The question is which of 11 crystals of four elements reaches a formation energy of −2.45 eV/atom within 0.09 eV/atom. Calculations with r2SCAN in the unnamed plane-wave code address one candidate at a time.

The volume per atom of each candidate is known from earlier calculations:

| candidate | volume per atom (Å³) |
|---|---|
| CsK3Na4Se4 (P-43m) | 34.30 |
| CsScW2O8 (P-3m1) | 20.03 |
| BaCaMn2O6 (P4/mmm) | 11.17 |
| Ga4In4As7P (Pm) | 25.14 |
| Zr2NbCN2 (P3m1) | 11.86 |
| AlGa2InSb4 (P3m1) | 30.53 |
| YAlBi2O6 (P4/mmm) | 13.31 |
| TaAl2N3O (Immm) | 12.02 |
| Ti4AlSiN2 (P-6m2) | 12.65 |
| AlGaAg2O4 (R-3m) | 11.49 |
| In5SbAs3P (R3m) | 29.24 |

Guide for the choice: in earlier results on crystals of four elements, those with a larger volume per atom mostly had a higher formation energy.

The search begins with YAlBi2O6, which gives −1.93 eV/atom. Too high. Next is BaCaMn2O6, with the smaller volume per atom of 11.17 Å³, giving −2.49 eV/atom. This crystal satisfies the search for −2.45 eV/atom. Total: two runs.